Determination of the strain along [100] under uniaxial stress at which SrCaZrTiO6 (I-4) attains a specified density

This entry determines, by calculations with PET-MAD-S 1.6+D3(BJ) in UPET, the strain along [100] under uniaxial stress that brings the density of SrCaZrTiO6 (I-4) to 4.918 g/cm³ within 0.005 g/cm³. Runs can be performed only at -2, -1, 0, +1 and +2 %.

At 0 %, the starting point, the result is 4.869 g/cm³. The search has so far produced a value that is too low. Because stretching a crystal usually lowers its density, it proceeds to -2 %, where the result is 4.917 g/cm³. This falls within the tolerance of the target, so the search ends.